A target electron affinity among films with (001) faces that contain oxygen

Which of 13 films with (001) faces that contain oxygen reaches an electron affinity of 4.06 eV, within 0.20 eV, is settled by calculation. With PBE in CP2K, the candidates are treated one at a time. A word on the structures: they were relaxed with PBEsol before the calculations reported here.

The following table gives, for each candidate, the band gap obtained in earlier calculations.

```json
[
  {"candidate": "HfTiO4(001)", "crystal structure": "C2/m", "film": "21.7 Å", "band gap (eV)": 2.86},
  {"candidate": "AlGaCu2O4(001)", "crystal structure": "Pnnm", "film": "7.3 Å", "band gap (eV)": 0.86},
  {"candidate": "Al2SiO5(001)", "crystal structure": "Cmcm", "film": "13.6 Å", "band gap (eV)": 4.80},
  {"candidate": "ZnSnO3(001)", "crystal structure": "–", "film": "12 Å, O at the surface", "band gap (eV)": 1.58},
  {"candidate": "GeO2(001)", "crystal structure": "Pbcn", "film": "7.2 Å", "band gap (eV)": 1.99},
  {"candidate": "NbNO(001)", "crystal structure": "P2_1/c", "film": "10.2 Å", "band gap (eV)": 1.60},
  {"candidate": "LaScO3(001)", "crystal structure": "Pnma", "film": "11.3 Å", "band gap (eV)": 3.71},
  {"candidate": "ZrSiO4(001)", "crystal structure": "–", "film": "13 Å, O at the surface", "band gap (eV)": 4.08},
  {"candidate": "SiO2(001)", "crystal structure": "rutile", "film": "6.7 Å", "band gap (eV)": 2.34},
  {"candidate": "MoPbO4(001)", "crystal structure": "I4_1/a", "film": "9.0 Å", "band gap (eV)": 2.44},
  {"candidate": "CaMgO4(001)", "crystal structure": "P2_1/c", "film": "7.8 Å", "band gap (eV)": 3.08},
  {"candidate": "MgHf2O5(001)", "crystal structure": "Cmcm", "film": "5.2 Å", "band gap (eV)": 3.37},
  {"candidate": "NbAlO4(001)", "crystal structure": "C2/m", "film": "6.2 Å", "band gap (eV)": 3.73}
]
```

Earlier results for films with (001) faces that contain oxygen show that those with a larger band gap mostly have a smaller electron affinity. This guides the choice of the next candidate.

1. The search starts with ZrSiO4(001). Its electron affinity is 3.46 eV.
2. This is too low, so the next candidate should have a smaller band gap: LaScO3(001), with a band gap of 3.71 eV. It gives 1.78 eV.
3. Against expectation, LaScO3(001) ends up further from the target. The band gap is a guide, not a law, and the search continues. Since the value is too low, the next candidate is GeO2(001), with a smaller band gap of 1.99 eV. Its result is 5.58 eV.
4. Joining the last two results by a straight line, we expect the target at a band gap of about 2.68 eV. Among those left, HfTiO4(001) (2.86 eV) is nearest and gives 3.93 eV.

The result meets the target of 4.06 eV within the tolerance, and this crystal is the one sought.